**Searching crystals that contain cadmium for a wanted longitudinal speed of sound**

We looked for a crystal among 13 crystals that contain cadmium whose longitudinal speed of sound is 6.9 km/s, with a tolerance of 0.1 km/s. Each candidate was calculated in turn with SevenNet-0 in SevenNet 0.13.0. For each candidate, the mean nearest-neighbour distance is known from previous calculations:

| candidate | mean nearest-neighbour distance (Å) |
|---|---|
| Mg2Zn3CdO6 (Cm) | 2.01 |
| Mg2ZnCdO4 (R-3m) | 2.18 |
| Zn3CdO4 (Cm) | 2.03 |
| ZnCd3Te2Se2 (P3m1) | 2.68 |
| Mg2Zn2CdO5 (Imm2) | 2.02 |
| ZnCd2HgS4 (Cm) | 2.46 |
| MgZrCdGeO6 (R3) | 1.99 |
| YCdPd (P-62m) | 2.90 |
| Cd4Te2SeS (Pm) | 2.68 |
| In2Cd3GeO8 (Cm) | 2.07 |
| CdAl2O4 (Cmcm) | 1.97 |
| CaMg2CdTe4 (Cm) | 2.85 |
| Be4CdCu (F-43m) | 2.35 |

For crystals that contain cadmium, a larger mean nearest-neighbour distance usually goes along with a lower longitudinal speed of sound, based on earlier results. This helped us choose the next candidate. We started with Be4CdCu, which gives 5.7 km/s. That falls short of the target. Moving to a smaller mean nearest-neighbour distance, we tried In2Cd3GeO8 at 2.07 Å, which gives 4.8 km/s. This goes against the rule of thumb: In2Cd3GeO8 takes us further from the target. Clearly the mean nearest-neighbour distance does not decide everything, so we continued. To bring the value up toward the target, we try CdAl2O4, with a smaller mean nearest-neighbour distance of 1.97 Å. The result is 6.9 km/s. This crystal fits the target of 6.9 km/s, and the search ends after three runs.